**Search over pressure for a target minimum optical phonon frequency in ZrO2 (fluorite)**

At which pressure does ZrO2 (fluorite) attain a minimum optical phonon frequency of 453 cm⁻¹, within 1 cm⁻¹? The question was addressed by a series of rigid-ion Morse calculations in LAMMPS. Calculations are available only at 0, 2, 4 and 6 GPa.

Starting at 0 GPa gave 436 cm⁻¹.
The first run was made at the extreme end of the available settings, and its result was too low. Only settings on one side therefore remain, and 4 GPa was taken next. It gave 453 cm⁻¹.
This is within the tolerance of the target, and the search was ended after two runs.